# ZnGeN2 (Pna2_1): surface energy controlled by thickness of a film with (100) faces

The question is which thickness of a film with (100) faces gives ZnGeN2 (Pna2_1) a surface energy of 1.689 J/m², allowing 0.001 J/m². It is settled by PET-OMAD-S calculations in UPET 0.3.1. The data cover the settings 5.4, 8.2, 10.9 and 13.6 Å and no others.

The first run, at 5.4 Å, gives 1.545 J/m².

Too low a value at the very first setting, which lies at one end of the range, leaves settings on one side only. Of these, 10.9 Å is tried next and gives 1.689 J/m². At 10.9 Å, with 1.689 J/m², the target of 1.689 J/m² is met. The search took two runs.